Selection of crystals that contain scandium with a given maximum zone-centre phonon frequency without LO shift

Using r2SCAN in the unnamed plane-wave code, the maximum zone-centre phonon frequency without LO shift of 9 crystals that contain scandium is calculated one candidate at a time until one lies within 20.00 cm⁻¹ of 780.95 cm⁻¹.

Earlier calculations give the mean nearest-neighbour distance for every candidate, as shown in the following table.

\begin{tabular}{lr}
\hline
candidate & mean nearest-neighbour distance (Å) \\
\hline
ScAlIn2N4 (P-42m) & 2.00 \\
YSc4N5 (C2/m) & 2.23 \\
ScAl2InN4 (P3m1) & 1.96 \\
ScGa3 (Cu3Au type) & 2.88 \\
Sc8Al2GaInN12 (P-1) & 2.17 \\
NaLiSc2Te4 (P4/mmm) & 2.91 \\
ScInO3 (R3c) & 2.08 \\
Sc4GaN5 (C2/m) & 2.21 \\
Sc3AlInN5 (R3m) & 2.21 \\
\hline
\end{tabular}

Earlier results for crystals that contain scandium show that those with a larger mean nearest-neighbour distance mostly have a lower maximum zone-centre phonon frequency without LO shift. This trend guides the choice of candidates.

A first calculation for Sc4GaN5 gives 636.15 cm⁻¹.

The result falls short of the target. The next candidate therefore has a smaller mean nearest-neighbour distance: ScAl2InN4 (1.96 Å), which gives 773.02 cm⁻¹.

This crystal meets the target of 780.95 cm⁻¹ within the tolerance, and the search stops.